A target band gap for Li2TaNbO6 (Fm-3m): search over the pressure

The pressure is sought at which the band gap of Li2TaNbO6 (Fm-3m) reaches 2.00 eV, within 0.01 eV. This is answered by calculations with LDA in FLEUR. The crystal structures were relaxed beforehand with r2SCAN. This is a different method. Runs are possible only at 0, 2.5, 5, 7.5 and 10 GPa.

The first run is made at 0 GPa. It gives 1.92 eV. Too low a value was returned by the first run. That run had been made at an extreme setting. For this reason the remaining candidates all lie on one side, and 2.5 GPa is taken next. The result is 1.94 eV.

From a linear estimate, the target is expected near 10.0 GPa. So 10 GPa is used, as the closest setting. The result is 2.02 eV. A straight line through the last two runs reaches the target at about 8.1 GPa. The nearest available setting is 7.5 GPa. It gives 1.99 eV. This is within the tolerance, and the search ends.

The runs are collected in the table below. They are given in the order in which they were carried out.

| pressure (GPa) | band gap (eV) |
|---|---|
| 0 | 1.92 |
| 2.5 | 1.94 |
| 10 | 2.02 |
| 7.5 | 1.99 |